The question was which of 9 crystals that contain platinum has a formation energy of −0.636 eV/atom, within 0.030 eV/atom. We calculated the formation energy for one candidate at a time with MACE-MPA-0 in MACE.

Values of volume per atom for all candidates were available from earlier calculations:

```
candidate             volume per atom (Å³)
Fe4Pt (I4/mmm)                      12.806
MnCoNiPt (Pmmm)                     12.857
CoNi2Pt (P2/m)                      12.381
La2AlPt4Si2Ge (P4mm)                19.225
Ce2CdPt2Pb (Cm)                     24.738
TiPtSi2 (Pmn2_1)                    14.336
LiGa2Pt (Heusler)                   14.569
CoPtSiGe (P2_1/m)                   14.218
Al4NiPt (I422)                      15.208
```

For crystals that contain platinum, earlier results indicated that the formation energy is mostly lower where the volume per atom is larger. The choice was guided by this.

The first candidate was CoNi2Pt, and its formation energy came out as −0.029 eV/atom. Too high. The next candidate, La2AlPt4Si2Ge, had a larger volume per atom of 19.225 Å³ and came out at −1.085 eV/atom. From a linear estimate through the last two results, the target lay near a volume per atom of 16.315 Å³. Of the candidates left, Al4NiPt came closest with 15.208 Å³. It gave −0.617 eV/atom. This crystal met −0.636 eV/atom, which ended the search after three runs.